For Ga2InN3 (Cm), we search for the share of Ga replaced by Al that brings the band gap to 1.694 eV within 0.050 eV. Each run is an SCAN calculation in VASP. Keep in mind that calculations can be run only at 0, 25, 50, 75 and 100 %, so the answer has to be one of these settings.

A first run at 100 % yields 2.097 eV. Because the first run already sat at the end of the range and came out too high, every remaining setting lies on one side of it. We therefore continued with 75 % and obtained 1.895 eV.

A linear estimate from the last two runs puts the target near 50 %. We run at 50 %, the closest setting available, and get 1.682 eV. That is close enough to the target of 1.694 eV, and the search stops after three runs.